The question here is which of 10 crystals of space group Imm2 has a Drude plasma energy of 6.145 eV, within 0.100 eV. We calculate the Drude plasma energy for one candidate at a time with PBE in VASP 6.6.1. From previous calculations, we already know the volume per atom of every candidate. They are listed below.

```
candidate	volume per atom (Å³)
ZrHf3	22.68
ZrTi3	18.88
Ti3Ag	17.28
TaNbWC3	10.98
HfTaWC3	11.31
Co3Tc	11.53
Hf3Ti	21.24
Ru3Os	13.89
Al3Ni	14.67
Al2CuAg	15.37
```

To choose among the candidates, we lean on earlier results for crystals of space group Imm2. In those, a larger volume per atom mostly came with a lower Drude plasma energy.

Our first calculation is for Ti3Ag. The result is 2.379 eV. To bring the value up, we choose a crystal with a smaller volume per atom, namely TaNbWC3 (10.98 Å³). The result is 6.842 eV. From the last two results, a straight line suggests a volume per atom of about 11.96 Å³. Among the remaining crystals, Co3Tc with 11.53 Å³ is closest. It gives 5.054 eV. The result is below the target, so we move to a smaller volume per atom and try HfTaWC3, at 11.31 Å³. It gives 6.263 eV. After four runs, the search ends without a hit. The results and the search rule point to a volume per atom between 11.31 Å³ and 11.53 Å³ for the crystal we are after, and no candidate left on the list sits there. Closest result: HfTaWC3, with 6.263 eV.